### A target maximum atomic spin moment among crystals of space group P-3m1 that contain palladium

Among 9 crystals of space group P-3m1 that contain palladium, which one reaches a maximum atomic spin moment of 1.704 μB within 0.080 μB? The maximum atomic spin moment is calculated for a single candidate at a time, using PBE in VASP 6.6.1.

The following table summarises what earlier calculations tell us about the density of states near the Fermi level of each candidate.

| candidate | DOS within 0.2 eV of the Fermi level (states/eV per atom) |
|---|---|
| Fe3Co2Pd | 1.1 |
| FePd2 | 0.8 |
| Mn2Pd | 0.9 |
| Fe2Pd | 1.1 |
| NiPd5 | 1.7 |
| Ni2Pd | 1.7 |
| Fe5Pd | 1.0 |
| Co3Ni2Pd | 1.2 |
| Co2Pd | 0.9 |

To choose the next candidate, we rely on a trend seen in earlier results for crystals of space group P-3m1 that contain palladium: a higher density of states near the Fermi level mostly comes with a smaller maximum atomic spin moment.

Starting with Fe5Pd, we get 2.804 μB. Too high, so we move to a higher density of states near the Fermi level and try Co3Ni2Pd (1.2 states/eV per atom). Its result is 1.738 μB. This crystal meets the target of 1.704 μB within the tolerance, which ends the search after two runs.